Screening crystals that contain tellurium by longitudinal speed of sound

Which of 13 crystals that contain tellurium has a longitudinal speed of sound of 4.086 km/s, within 0.050 km/s? We calculate the longitudinal speed of sound for one candidate at a time, using PET-OMat-S in UPET.

We start from values found in earlier calculations. The following table gives the volume per atom for each candidate.

| candidate | volume per atom (Å³) |
|---|---|
| MgCdHg3Te5 (Imm2) | 36.3 |
| InBiTe2 (R-3m) | 35.0 |
| Zn2TeSe (R-3m) | 21.7 |
| Fe4Te3S5 (R3) | 15.8 |
| NaAl2AgTe4 (I-4) | 33.2 |
| Zn3Hg3TeSe3S2 (P31m) | 26.7 |
| Mg3Zn5Cd2Te10 (Pm) | 32.4 |
| Al2TeSe2 (P1) | 28.6 |
| ZnCo2Te4 (spinel) | 23.7 |
| CdHgTeS (P3m1) | 31.6 |
| Mg2Cd3TeSe4 (Cm) | 30.0 |
| HgSnTeS (P4/mmm) | 27.7 |
| VCrTe3 (R-3) | 24.7 |

We can make use of earlier results for crystals that contain tellurium. In those, the volume per atom and the longitudinal speed of sound mostly move in opposite directions, so a larger volume per atom points to a lower longitudinal speed of sound.

Our first calculation is for Fe4Te3S5. The longitudinal speed of sound is 6.042 km/s.

Too high. To bring the value down, we move to a larger volume per atom. The next candidate is Mg2Cd3TeSe4 with 30.0 Å³, and it gives 3.684 km/s.

From the last two points, a straight line gives a volume per atom of about 27.6 Å³ for the target. We pick HgSnTeS, whose volume per atom of 27.7 Å³ is nearest, and obtain 3.110 km/s.

The result for HgSnTeS moved away from the target, against the rule of thumb. So the volume per atom is not all that matters. The search goes on. We are below the target, so the next crystal should have a smaller volume per atom. Zn2TeSe fits, with 21.7 Å³, and gives 4.055 km/s.

Zn2TeSe gives 4.055 km/s, and the target is met. In all, four runs were needed.